At what strain along [0001] under uniaxial stress would the mean nearest-neighbour distance of ScAl2N3 (P3m1) reach 1.9447 Å, within 0.0010 Å? Calculations with PBE in CP2K 2026.2 were used to find out. Only a fixed set of settings was available for the simulations: 0, +1, +2 and +3 %.

The initial run was made at 0 % and gave 1.9367 Å. With the current value too low, the search drew on a basic fact: stretching a crystal usually moves its atoms apart. Following it, the next run was made at +2 % and gave 1.9542 Å.

Drawing a straight line through the two latest results suggested about +0.9 %. The nearest setting, +1 %, gave 1.9452 Å. This result fell within the tolerance, so no further runs were needed. In all, the search took three runs.